# Search among crystals of space group I4/mmm for a given volume per atom

Aim: find which of 9 crystals of space group I4/mmm has a volume per atom of 23.55 Å³, within 0.50 Å³. The volume per atom is calculated with PBE in the unnamed plane-wave code, one candidate at a time. The candidates, with their known mean atomic mass:

```
candidate  mean atomic mass (u)
RbAg3                     102.3
In2BiN2                    93.3
Yb                        173.1
Mg2CdSe3                   66.3
MnO                        35.5
Al2W3                     121.1
SnC2                       47.6
CaB3                       18.1
B3P                        15.9
```

Among crystals of space group I4/mmm, a higher mean atomic mass mostly goes with a larger volume per atom, according to earlier results. We use this to choose the next candidate. The first candidate, MnO, gives 11.54 Å³. Too low. So the next candidate has a higher mean atomic mass. This is RbAg3, at 102.3 u. Result: 25.11 Å³. A straight line through the last two results puts the target at a mean atomic mass of about 94.6 u. Of the candidates left, In2BiN2 comes nearest with 93.3 u, and it gives 23.31 Å³. This crystal meets the target. The search is complete.